This search looked for a crystal among 13 crystals that contain barium with a formation energy of -1.32 eV/atom, within 0.10 eV/atom. The formation energy was computed one candidate at a time, with r2SCAN in the unnamed code. Earlier calculations had given the volume per atom for each candidate, as shown in the following table.

| candidate | structure | volume per atom (Å³) |
|---|---|---|
| Ba2ZrTiO6 | Fm-3m | 13.7 |
| BaCe2SnO6 | R3 | 17.3 |
| Ba3TaNbO8 | R3m | 17.5 |
| BaSrO2 | P-3m1 | 18.7 |
| BaPdS2O | Cmcm | 20.3 |
| BaRu2As2 | I4/mmm | 21.5 |
| BaSrZrHfO6 | P2/m | 14.3 |
| BaHgS2 | R-3m | 39.0 |
| Ba4Se3S5 | P1 | 31.3 |
| BaSrZrTiO6 | P4_2/mmc | 13.4 |
| BaCu3O4 | Cmmm | 14.9 |
| BaTiO3 | cubic perovskite | 12.7 |
| BaSrZrHfO6 | Pmmm | 14.4 |

Earlier results for crystals that contain barium showed that those with a larger volume per atom mostly had a higher formation energy, and this was used to guide the choice of candidates.

1. First, BaSrO2 was calculated, giving a formation energy of -2.80 eV/atom.
2. To bring the value up, a candidate with a larger volume per atom was needed. The choice was Ba4Se3S5, at 31.3 Å³, and its result was -1.66 eV/atom.
3. The value was too low. The next candidate therefore had a larger volume per atom: BaHgS2, with 39.0 Å³, which gave -1.33 eV/atom.

This identified the crystal that had been sought, so no more candidates were checked.